Finding the pressure at which ScZnInO4 (R3m) reaches a given band gap

For ScZnInO4 (R3m), the band gap depends on the pressure. Using PBEsol in VASP, we search for the pressure that gives 1.94 eV, within 0.01 eV. Consider only 0, 2, 4 and 8 GPa, since runs at any other setting are not possible here.

The run at 0 GPa returns 1.77 eV.

At the outermost setting the value is too low. The remaining candidates all lie on one side, and the next is 2 GPa. This run gives 1.81 eV.

The line through the two most recent results meets the target at roughly 8.5 GPa. Rounded to an available setting, this is 8 GPa, giving 1.94 eV.

Since this agrees with the target 1.94 eV within the tolerance, the search stops here.